Which of 15 crystals that contain silver has a band gap of 2.00 eV (tolerance 0.10 eV)? Candidates are evaluated sequentially with HSE06 in the unnamed code. Earlier calculations give the formation energy of each candidate:

| candidate | structure | formation energy (eV/atom) |
|---|---|---|
| GaAgO2 | R-3m | −1.283 |
| AgPt | WC type | −0.072 |
| Ag7AuSn | Imm2 | −0.027 |
| InAg2Au | P4/mmm | −0.132 |
| Ag3P | ReO3 type | 0.112 |
| Ti3Ag5 | Amm2 | 0.111 |
| LiTa2AgO6 | R3 | −2.421 |
| Ba2SrCaAg4Bi4 | C2/m | −0.739 |
| Ga2CuAgTe3Se | P1 | −0.447 |
| VAg3Te4 | P-43m | −0.258 |
| InAgS2 | R-3m | −0.473 |
| MgScAg2 | Heusler | −0.268 |
| SrAg2S2 | I4_1/amd | −1.027 |
| Ag2HgSnSe4 | I-42m | −0.337 |
| CuAg | WC type | 0.108 |

Previous results for crystals that contain silver establish a tendency for the band gap to be smaller where the formation energy is higher. The search makes use of this.

The search starts with Ba2SrCaAg4Bi4: 0.00 eV. The value falls short of the target. GaAgO2, whose formation energy is lower at −1.283 eV/atom, is calculated next. It gives 2.03 eV. This crystal is therefore identified as the one sought, and no further candidates are examined.